Among 8 films that contain phosphorus, one with an electron affinity of 3.814 eV, within 0.030 eV, was sought. Each candidate was calculated in turn with PBE in CP2K 2026.2. These calculations used structures relaxed previously with PBEsol.

The table below lists the band gap of each candidate, taken from earlier calculations.

```
candidate       crystal structure                    film  band gap (eV)
GaIn2P3(100)                 Imm2                   4.0 Å          1.833
AlInAsP(11-20)                R3m                   4.1 Å          1.888
LiCrPBr(11-20)               P3m1                   5.3 Å          0.363
CaCuP(11-20)             P6_3/mmc                   4.0 Å          0.917
Ga2AsP(010)                    Cm                   5.9 Å          0.952
Al5P3N2(110)                    –  10 Å, N at the surface          0.217
In3AsPN(11-20)               P3m1                   4.0 Å          1.601
BP(10-10)                wurtzite                   8.3 Å          0.707
```

The choice was guided by earlier results for films that contain phosphorus, in which a larger band gap mostly went with a smaller electron affinity.

1. The calculation for LiCrPBr(11-20), taken first, gave 4.388 eV.
2. The result was too high. Next came Ga2AsP(010), with a larger band gap of 0.952 eV, which gave 4.510 eV.
3. With Ga2AsP(010), the result moved away from the target despite its band gap. The rule of thumb did not hold here, and the search went on. Since the value exceeded the target, GaIn2P3(100), with its larger band gap of 1.833 eV, was taken next, giving 3.722 eV.
4. From the last two results, a linear estimate placed the target near a band gap of 1.730 eV. The candidate closest to this, In3AsPN(11-20) with 1.601 eV, gave 3.828 eV.

This crystal met the target within the tolerance, so the search ended here.